For BaNa2MgP2O8 (P-3), we look for the biaxial strain in the (0001) plane at which the mean nearest-neighbour distance equals 1.779 Å within 0.001 Å. Each run uses PET-MAD-S 1.6 in UPET. We can run the calculation only at -2.25, -1.5, -0.75 and 0 %.

The search opens with a run at 0 %. It yields 1.785 Å. So far the value is too high. Given that stretching a crystal usually moves its atoms apart, the search turns to -1.5 %, where the calculation yields 1.773 Å. A straight line through the last two runs reaches the target at about -0.75 %. The nearest available setting is -0.75 %, and it gives 1.779 Å. The result is close enough to the target of 1.779 Å, so no further run is needed.

The table below collects the runs just described and keeps the order in which they were carried out.

| strain (%) | mean nearest-neighbour distance (Å) |
|---|---|
| 0 | 1.785 |
| -1.5 | 1.773 |
| -0.75 | 1.779 |